## How pressure controls the volume per atom of Mg2ScPO2 (I4/mmm)

Calculations in SevenNet with SevenNet-0 are used here. They should find the pressure at which Mg2ScPO2 (I4/mmm) reaches a volume per atom of 12.7 Å³, within 0.1 Å³. We may pick from 0, 4, 8 and 16 GPa. No other setting can be run.

We start at 0 GPa. The result is 14.0 Å³. Our value is too high. Because pressure lowers the volume per atom, the search moves toward 4 GPa. That run gives 13.5 Å³.

By a straight line through the last two points, the target lies at about 10.4 GPa. The run at 8 GPa, the nearest setting, gives 13.1 Å³. That step went the right way, but not far enough. So 16 GPa, further on, comes next. It gives 12.5 Å³. So no available setting works. The neighbours 8 GPa and 16 GPa bracket 12.7 Å³, but both results fall outside the tolerance. 16 GPa is closest, with 12.5 Å³. A straight line through the two results meets the target at roughly 13.3 GPa.